Screening crystals that contain bromine by volume per atom

Here the question is which of 10 crystals that contain bromine reaches a volume per atom of 37.3 Å³, within 0.4 Å³. We answer it by calculating one candidate after another with r2SCAN in VASP.

Each candidate's mean atomic mass is known in advance, as the following table shows.

```
candidate       structure  mean atomic mass (u)
LiBr          zinc blende                    43
Cs2V2I3Br3          P-3m1                    99
Cs2Cd2Br3Cl3         R-3m                    84
Sr3AsBr3            Pm-3m                    82
CsGeIBr2             Amm2                    98
ZnCd2Br4F2         I4/mmm                    72
K2SnI4BrCl           I4mm                    91
CsAg2I2Br            Cmcm                   114
Sr2IBr3             P-6m2                    90
Rb2TaBr6            Fm-3m                    92
```

For crystals that contain bromine, earlier results link a higher mean atomic mass to a larger volume per atom in most cases, and the search relies on this link. A calculation for Rb2TaBr6, the first candidate, yields 33.1 Å³. The result falls short of the target. We turn to a crystal with a higher mean atomic mass, Cs2V2I3Br3 with 99 u, and obtain 37.1 Å³. This matches the target of 37.3 Å³, and the search stops after two runs.